A worked search through crystals of space group C2/m that contain carbon for a given density

The question is which of 9 crystals of space group C2/m that contain carbon has a density of 11.6 g/cm³, within 0.2 g/cm³. It is answered by calculating the density of the candidates one by one, with PBE in VASP.

Before the search is started, the mean atomic mass is known for every candidate, as shown below.

<table>
<tr><th>candidate</th><th>mean atomic mass (u)</th></tr>
<tr><td>Nb2C3</td><td>44.4</td></tr>
<tr><td>YMgC2N2</td><td>27.5</td></tr>
<tr><td>Ti2C5</td><td>22.3</td></tr>
<tr><td>Al3C2</td><td>21.0</td></tr>
<tr><td>In2C</td><td>80.6</td></tr>
<tr><td>ZrTa2C2</td><td>95.4</td></tr>
<tr><td>Tm2MgC2</td><td>77.2</td></tr>
<tr><td>B5C2</td><td>11.2</td></tr>
<tr><td>Ca2Mg3C2</td><td>25.3</td></tr>
</table>

The choice of candidates can be guided by earlier results for crystals of space group C2/m that contain carbon. In those, the density was mostly higher when the mean atomic mass was higher.

The calculation is first made for B5C2, giving 2.7 g/cm³.

The value is too low. The next candidate is therefore In2C, whose mean atomic mass of 80.6 u is higher, and 7.3 g/cm³ is found for it.

The result lies below the target. For this reason ZrTa2C2 is taken next, as its mean atomic mass is higher (95.4 u). A value of 11.7 g/cm³ is obtained.

This crystal is therefore the one that was looked for, and the search is complete.